The task is to find the share of Ba replaced by Sr at which the lattice parameter a of BaIF (P4/nmm) reaches 4.52 Å, within 0.02 Å. We answer this with PBE calculations in Quantum ESPRESSO. You can pick from 0, 25, 50, 75 and 100 %, and no other settings are possible for the runs.

We start at 75 % and get 4.34 Å. The value is below the target, but from a single run we cannot tell the direction. A second run at 50 % gives 4.43 Å. A linear estimate from the last two runs points to about 25 %. We take 25 %, the closest available setting, and get 4.51 Å. The result lies within the tolerance, which completes the search.